I went looking among 10 crystals of space group P-3m1 that contain oxygen for one with a minimum direct gap of 3.272 eV (tolerance 0.060 eV), running VASP with HSE03 on one candidate after another. The atomic positions and cells were taken from a prior PBEsol relaxation.

For guidance I used the known mean atomic mass of each candidate, given in this table.

| candidate | mean atomic mass (u) |
|---|---|
| Mg2ZnO3 | 27.0 |
| HfTiO4 | 48.4 |
| Mg5ZnO6 | 23.6 |
| ZrTiO4 | 33.8 |
| La2SeO2 | 77.8 |
| AlInCu2O4 | 41.6 |
| TiSnO4 | 38.4 |
| Y2SeO2 | 57.8 |
| TiGeO4 | 30.7 |
| AlGaCu2O4 | 36.0 |

From what we already know about crystals of space group P-3m1 that contain oxygen, a smaller minimum direct gap usually comes with a higher mean atomic mass. That guided the next pick. I began with Mg2ZnO3 and found a minimum direct gap of 4.761 eV. That was too high. I tried Y2SeO2 next, with a mean atomic mass of 57.8 u, which is higher, and found 3.236 eV. So this is the crystal I was looking for, and I stopped after two runs.